For MnIn2O4 (spinel), a density of 6.03 g/cm³ is wanted, with a tolerance of 0.01 g/cm³. The biaxial strain in the (001) plane is changed from run to run, and the density is calculated each time with PET-OMat-S in UPET 0.3.1. Runs are restricted to a fixed set of settings, namely -1.5, -0.75, 0, +0.75 and +1.5 %.

The first run is made at +0.75 %, and a value of 5.96 g/cm³ is obtained.

A value that is too low has been obtained. As stretching a crystal usually lowers its density, the next run is made at -0.75 %. This run yields 6.03 g/cm³.

The target is therefore met within the tolerance, and the search ends here after two runs.